Selecting among films with (100) faces by ionisation energy

Which of 16 films with (100) faces has an ionisation energy of 5.77 eV, within 0.10 eV? The ionisation energy is calculated with r2SCAN+rVV10 in the unnamed plane-wave code, one candidate at a time.

Previous calculations supply the band gap for all candidates. They are collected in the following table.

```
candidate         crystal structure    film  band gap (eV)
Li3PS4(100)                   I-42m   5.5 Å           3.09
AlCu2BS4(100)                   I-4   7.6 Å           1.43
ZrO2(100)                    Pca2_1  13.3 Å           4.02
CdSO4(100)                   Pmn2_1  13.0 Å           3.61
Sr2Ca2BiSbO(100)               I4mm   4.8 Å           0.68
CuSbS2(100)                    Pnma   9.0 Å           0.38
WO3(100)                     P4/ncc  10.5 Å           1.85
GaAg2BS4(100)                   I-4   5.5 Å           1.81
BeO(100)                   P4_2/mnm  11.5 Å           6.43
Ca2SnO4(100)                   Pbam  11.5 Å           2.12
TiGeO4(100)                    Cmmm   6.4 Å           3.25
KLaTiO4(100)                 P4/nmm   9.5 Å           2.98
Mg2AlAgS4(100)                I-42m  11.3 Å           1.99
InTlS2(100)                  I4/mcm  11.6 Å           1.36
InHO2(100)                   Pmn2_1  16.7 Å           2.26
ZrTiO4(100)                    Pmma   7.8 Å           2.82
```

For films with (100) faces, earlier results link band gap and ionisation energy: where the band gap is larger, the ionisation energy is mostly higher. This trend guides the choice. The calculation for BeO(100), the first candidate, gives 7.21 eV. Too high, so we move to a smaller band gap. For CdSO4(100), with 3.61 eV, the result is 7.92 eV. The rule of thumb fails for CdSO4(100), whose result moved away from the target. The band gap is therefore not the only thing that counts. Since the value is too high, a candidate with a smaller band gap is chosen, namely AlCu2BS4(100) (1.43 eV). The calculation gives 5.70 eV. That meets the tolerance. The search ends here after three runs.